The question is at which biaxial strain in the (100) plane the strain normal to the plane of GaInSbAs (Pmm2) comes to -0.86 %, within 0.20 %. It was answered by calculations with PBE+D3 using GPAW. Only the values -2.4, -1.2, +1.2 and +2.4 % can be sampled in the calculations.

The search was begun at -1.2 %, where 0.84 % was obtained. Because a crystal that is stretched in a plane usually gets thinner across it, a value that is too high indicates on which side the next setting should lie. Accordingly, +2.4 % was tried, with a result of -1.39 %. A straight line through the last two runs reaches the target at about +1.5 %. The nearest available setting, +1.2 %, gave -0.73 %. The value agrees with the target of -0.86 % within the tolerance, and the search was therefore stopped after three runs.